Question: which of 10 single layers has an ionisation energy of 5.94 eV, within 0.07 eV? Method: LDA in the unnamed code, one candidate per run. The band gaps of the candidates come from earlier calculations. They are as follows.

```
candidate,band gap (eV)
FePS4,0.31
MgCdBr4,3.40
Y2Te2Se,0.65
MgZnBr4,3.47
Sn2Se3S,0.66
PbS,1.50
SnSeS,0.76
MgHgBr4,2.04
WO2,1.41
AsTeCl,1.24
```

Earlier results for single layers show that a larger band gap mostly goes with a higher ionisation energy. This guides the choice of candidates.

The first candidate is MgCdBr4. Its ionisation energy comes out at 7.23 eV. This is too high. A crystal with a smaller band gap is next: PbS, with 1.50 eV. It gives 4.55 eV. The value falls short. Moving to a larger band gap, the next candidate is MgHgBr4 (2.04 eV). It gives 6.96 eV. Search closed without a match after three runs. The results so far and the search rule put the wanted band gap between 1.50 eV and 2.04 eV. No untried candidate has a band gap in that interval. The closest result was that of MgHgBr4, at 6.96 eV.